Which of 10 crystals that contain aluminium has an effective hole mass of 1.19 mₑ, within 0.04 mₑ, was determined by calculating the effective hole mass of the candidates one by one with PBEsol in GPAW.

The following table lists the candidates together with their minimum direct gap, taken from earlier calculations.

\begin{tabular}{lr}
\hline
candidate & minimum direct gap (eV) \\
\hline
AlCuTeS (I2\_12\_12\_1) & 0.71 \\
Al3InHg2Se8 (C2) & 1.26 \\
AlGeP (P3m1) & 1.01 \\
Al2AsP (P-4m2) & 1.34 \\
ScAlO3 (R3c) & 4.85 \\
Al3SbAs2 (I-4m2) & 1.14 \\
AlInS3 (C2/m) & 0.99 \\
AlPO4 (I-4) & 5.74 \\
LuYAl2O6 (P-3m1) & 3.83 \\
LaLuAl2O6 (R32) & 4.91 \\
\hline
\end{tabular}

Among crystals that contain aluminium, a larger minimum direct gap has been found in earlier results to go mostly with a larger effective hole mass, and the selection was guided accordingly.

The first candidate was AlInS3, for which an effective hole mass of 0.33 mₑ was obtained.

As the value was too low, Al2AsP was taken next because of its larger minimum direct gap of 1.34 eV. A value of 0.28 mₑ was obtained.

With Al2AsP, the result departed from the target despite the rule of thumb, so the minimum direct gap is evidently not decisive on its own. The search was then continued. A crystal with a larger minimum direct gap was required, since the result was too low. For LuYAl2O6, with 3.83 eV, the calculation yielded 1.22 mₑ.

This crystal is therefore the one that was sought, and the search was ended.